Screening crystals of space group C2/m by mean nearest-neighbour distance

We searched 9 crystals of space group C2/m for a mean nearest-neighbour distance of 1.9340 Å within 0.0300 Å, running r2SCAN in the unnamed plane-wave code on one candidate at a time. The mean atomic mass was already known for each candidate and is listed below.

| candidate | mean atomic mass (u) |
|---|---|
| In2Ge2O7 | 44.3 |
| TiAl4Mo | 42.0 |
| Ni3Sn2Bi2 | 118.8 |
| Sr2HfSnO6 | 56.8 |
| MgSb2O6 | 40.4 |
| Ti2V2WMo | 79.6 |
| ZrHfTi4N6 | 45.4 |
| Ba2SrCaAg4Bi4 | 139.1 |
| LiCrO2 | 22.7 |

Earlier results for crystals of space group C2/m showed that those with a higher mean atomic mass mostly had a larger mean nearest-neighbour distance, and this guided the choice.

First, Sr2HfSnO6 was calculated and gave 2.1510 Å. Since the result was too high, we chose MgSb2O6, with a lower mean atomic mass of 40.4 u. It gave 1.9332 Å. This was the crystal the search had been looking for, found after two runs.